Search over share of Cd replaced by Hg for a given density of CdS (wurtzite)

Which share of Cd replaced by Hg brings the density of CdS (wurtzite) to 6.5 g/cm³, within 0.1 g/cm³? Calculations with r2SCAN, done in the unnamed code, settle this. The available settings are 0, 33.3, 66.7, 83.3 and 100 %. No other setting can be run.

Run 1 is at 33.3 %. It gives 5.6 g/cm³. This is too low. The direction is not yet known, so a second run is made at 83.3 %. It gives 7.0 g/cm³. The last two runs define a straight line. It meets the target near 65 %. The closest setting is 66.7 %, which gives 6.5 g/cm³. This matches 6.5 g/cm³ within the tolerance. The search stops after three runs.